We seek the biaxial strain in the (001) plane at which the in-plane stress of Y3Au3Sb4 (I-43d) equals 3.185 GPa to within 0.400 GPa. The calculations use r2SCAN as implemented in VASP. Runs are limited to -2.4, -1.2, +1.2 and +2.4 %, and no intermediate settings are available.

The initial calculation at +1.2 % yields 1.752 GPa.
So far the value is too low. It is known that more stretching needs more tensile stress. The search therefore moves to +2.4 %, which gives 3.326 GPa.
This lies within the tolerance, and the search is complete after two runs in total.
The interpolated setting for exactly 3.185 GPa is about +2.29 %.